For V2Mn2O7 (C2/m), the biaxial strain in the (100) plane is sought at which the density equals 3.759 g/cm³ to within 0.006 g/cm³. The calculations employ PBE and were run in VASP. The runs are restricted to 0, +1, +2 and +3 %, and no other settings are available.

The initial run was made at 0 % and produced 3.869 g/cm³. It is established that stretching a crystal usually lowers its density. Given that the value so far is too high, the next setting to examine is +1 %, and its result is 3.834 g/cm³. A linear estimate from the last two results places the target at about +3.1 %. The run was made at +3 %, the closest setting available, and yielded 3.757 g/cm³. This value agrees with the target of 3.759 g/cm³ within the tolerance, and the search ends here.